To find which of 9 crystals that contain titanium came to a formation energy of −2.79 eV/atom, within 0.10 eV/atom, candidates were calculated singly in MACE 0.3.16 with MACE-MPA-0. Earlier calculations had given the mean nearest-neighbour distance for each candidate, listed in the table below.

| candidate | mean nearest-neighbour distance (Å) |
|---|---|
| Ti2AlAuO6 (P4/mmm) | 2.04 |
| Ti3Al5 (Pmmm) | 2.76 |
| Sr2TiTaO6 (P4/mmm) | 2.15 |
| TiNbAl2Co2Pt2 (Pmmm) | 2.62 |
| Ti2CrCN2 (P3m1) | 2.06 |
| TiNi2MoSi4 (P2/m) | 2.39 |
| SrCaTi2O6 (R3) | 1.99 |
| HfTi3N4 (I4/mmm) | 2.16 |
| Ti3V3Al2C4 (P3m1) | 2.18 |

For crystals that contain titanium, earlier results indicated that the formation energy was mostly higher where the mean nearest-neighbour distance was larger. This rule guided the search.

The calculation for Sr2TiTaO6, the starting candidate, gave −3.20 eV/atom.

A candidate with a larger mean nearest-neighbour distance was needed because the result was too low. Ti3V3Al2C4, with 2.18 Å, gave −0.68 eV/atom.

To bring the value down, HfTi3N4 was calculated next, its mean nearest-neighbour distance being 2.16 Å and thus smaller. The result was −1.77 eV/atom.

The search stopped at this point. Its guiding rule, applied to the results obtained so far, pointed to a mean nearest-neighbour distance between 2.15 Å and 2.16 Å. No untried candidate had a mean nearest-neighbour distance in that interval. The nearest value found was −3.20 eV/atom, for Sr2TiTaO6.